Search over biaxial strain in the (010) plane for a target strain normal to the plane of Bi2O3 (P2_1/c)

To find the biaxial strain in the (010) plane giving Bi2O3 (P2_1/c) a strain normal to the plane of 1.819 % (tolerance 0.300 %), a series of PBEsol calculations was run in VASP 6.6.1. Only the settings -3, -1.5, +1.5 and +3 % can be run.

The first run, at +3 %, gives -3.074 %.

So far the value is too low. It is known that a crystal that is stretched in a plane usually gets thinner across it. The next setting is therefore +1.5 %, which gives -1.573 %.

A straight line through the last two runs reaches the target at about -1.9 %. The nearest available setting is -1.5 %, which gives 1.664 %.

This is within the tolerance, and the search ends.

All runs are summarised below in the order of execution.

<table>
<tr><th>strain (%)</th><th>normal strain (%)</th></tr>
<tr><td>3</td><td>-3.074</td></tr>
<tr><td>1.5</td><td>-1.573</td></tr>
<tr><td>-1.5</td><td>1.664</td></tr>
</table>